**Worked example: choosing from germanium vacancies in crystals that contain oxygen by defect formation energy**

Here we search 11 germanium vacancies in crystals that contain oxygen for a defect formation energy of 12.6 eV, allowing 0.1 eV either way. Every calculation is an r2SCAN run in the unnamed plane-wave code, made for one candidate before moving on. For each candidate the outward shift of the neighbours has been calculated before, and the values are listed in the table.

| candidate | crystal structure | defect | mean outward shift of neighbours (Å) |
|---|---|---|---|
| GeSnO4 | P2/c | Ge vacancy, cell of 23 atoms | 0.14 |
| ZrHfTiGeO8 | I-4 | Ge vacancy, cell of 59 atoms | 0.13 |
| CaGe2O5 | P-1 | Ge vacancy (site 3 of 3), cell of 31 atoms | 0.17 |
| SiGe3O8 | C2 | Ge vacancy (site 2 of 2), cell of 23 atoms | -0.37 |
| Mg2HfGeO6 | R3 | Ge vacancy, cell of 39 atoms | 0.27 |
| Sr3GeO5 | P-43m | Ge vacancy, cell of 35 atoms | 0.34 |
| Ag2GeO3 | Pmmn | Ge vacancy, cell of 23 atoms | 0.38 |
| Si2GeO6 | C2 | Ge vacancy, cell of 35 atoms | 0.03 |
| Cd2GeSnO6 | R3 | Ge vacancy, cell of 39 atoms | 0.12 |
| In2Ge2O7 | Fd-3m | Ge vacancy, cell of 43 atoms | 0.19 |
| ZrHfGe2O8 | I-4 | Ge vacancy (site 1 of 2), cell of 23 atoms | 0.13 |

In earlier results for germanium vacancies in crystals that contain oxygen, those with a larger outward shift of the neighbours have mostly had a lower defect formation energy, so we choose candidates with this in mind.

The first candidate is the Ge vacancy in Mg2HfGeO6, whose defect formation energy comes out at 11.0 eV. Too low, so a smaller outward shift of the neighbours is wanted. We take the Ge vacancy in Si2GeO6 (0.03 Å), which yields 12.7 eV. This crystal is therefore the one we wanted, found after two runs.